For 13 films with (100) faces that contain sulfur, the task is to find one whose electron affinity equals 3.62 eV within 0.07 eV, by calculating the electron affinity of single candidates in Quantum ESPRESSO 7.5 with PBE. The table below lists the band gap of the candidates, as determined in earlier calculations.

```
candidate         crystal structure    film  band gap (eV)
Pb4TeS3(100)                   C2/m  14.2 Å           1.34
ZrSO(100)                    P4/nmm  14.4 Å           1.30
Pb3SeS2(100)                   Imm2   4.3 Å           1.74
Mg4ZnS5(100)                   C2/m  21.2 Å           1.36
Cs2S3(100)                   Cmc2_1  11.7 Å           1.45
Cd3Te2S(100)                  I-4m2   6.8 Å           1.18
Ba4In2Te2S5(100)             P4/mbm  12.7 Å           2.06
SnPb4SeS4(100)                 I4mm   6.4 Å           0.48
In2SeS(100)                  Pmn2_1   4.1 Å           1.14
LaCuSO(100)                  P4/nmm   8.0 Å           1.67
Pb5Se4S(100)                   Immm   8.7 Å           1.13
Cd4HgS5(100)                  I-4m2   8.4 Å           1.33
Zn3Te2S(100)                  I-4m2   6.3 Å           1.38
```

Among films with (100) faces that contain sulfur, a larger band gap has mostly been found together with a smaller electron affinity in earlier results, and the search is guided accordingly.

A first calculation for Ba4In2Te2S5(100) gave an electron affinity of 2.85 eV.

To bring the value up, the next pick had a smaller band gap. It was LaCuSO(100), whose band gap was 1.67 eV, and the result was 2.31 eV.

Contrary to expectation, LaCuSO(100) gave a result further from the target, so the band gap cannot serve as the sole guide. Further candidates are considered. Being below the target, the result points to a smaller band gap. For Pb5Se4S(100) (band gap 1.13 eV), the calculation gave 3.64 eV.

This is within the tolerance of the target, so this crystal is the one sought, and the search was ended after three runs.